Target volume per atom for MnCr2Sb3 (P-3m1): search over biaxial strain in the (0001) plane

At which biaxial strain in the (0001) plane does the volume per atom of MnCr2Sb3 (P-3m1) come to 20.17 Å³, within 0.02 Å³? Calculations with SevenNet-l3i5 in SevenNet 0.13.0 are used to answer this. Runs can be performed at -0.5, 0, +0.5 and +1 %, and at no other setting.

At 0 %, the first run yields 20.28 Å³.

It is known that stretching a crystal usually gives it more volume. As the value was too high, the search moved to -0.5 %, and the result was 20.16 Å³.

This is within the tolerance, and the search was stopped after two runs.

An interpolation between runs places exactly 20.17 Å³ at about -0.458 %.